Finding the biaxial strain in the (0001) plane that gives GeC5 (P3m1) a target minimum direct gap

At what biaxial strain in the (0001) plane does the minimum direct gap of GeC5 (P3m1) reach 2.795 eV, to within 0.010 eV? This is answered with a series of LDA calculations in CP2K 2026.2. The permitted settings are fixed at -1.2, 0, +1.2 and +2.4 %, and no other values can be requested.

We start at 0 %, which gives 2.940 eV. The value is above the target. With only one point, the direction is not yet known, so the next run is at +2.4 %, giving 3.082 eV.

The value has moved further from the target, so the search continues on the other side, at -1.2 %. The result is 2.800 eV. This lies within the tolerance, so the search ends.